**Finding the pressure at which BP (zinc blende) reaches a target volume per atom**

We want the pressure at which BP (zinc blende) has a volume per atom of 11.46 Å³. A tolerance of 0.06 Å³ is allowed. The runs use GFN1-xTB in tblite. The available settings are 0, 5, 10 and 20 GPa. No other values can be run.

First run: 0 GPa. Result: 11.97 Å³. We try 10 GPa next, because the value is too high and pressure lowers the volume per atom. The run gives 11.33 Å³. So the answer lies between 0 GPa and 10 GPa. Next we try 5 GPa. Result: 11.63 Å³. The search ends without a match. The target of 11.46 Å³ falls between the results for 5 GPa and 10 GPa. These are neighbouring settings, but both miss the tolerance. We report 10 GPa, which gives 11.33 Å³. Linear interpolation puts the target near 7.8 GPa.

Below are all the runs from above. They appear in the order in which they were made.

| pressure (GPa) | volume per atom (Å³) |
|---|---|
| 0 | 11.97 |
| 10 | 11.33 |
| 5 | 11.63 |